LaAgSb2 (P4/nmm): finding the share of Sb replaced by Bi that gives a chosen lattice parameter a

This section determines the share of Sb replaced by Bi at which LaAgSb2 (P4/nmm) attains a lattice parameter a of 4.431 Å, with a tolerance of 0.002 Å. All runs use PET-OMAD-S in UPET. Calculations can be run only at the settings 0, 6.25, 12.5 and 25 %.

The search starts at 12.5 %, where the value is 4.452 Å. The result lies above the target. A single run cannot reveal the trend, so the next run is at 6.25 %. The value there is 4.442 Å. The target is still ahead. The next setting, 0 %, gives 4.432 Å. The result falls within the tolerance around the target. The search is complete after three runs.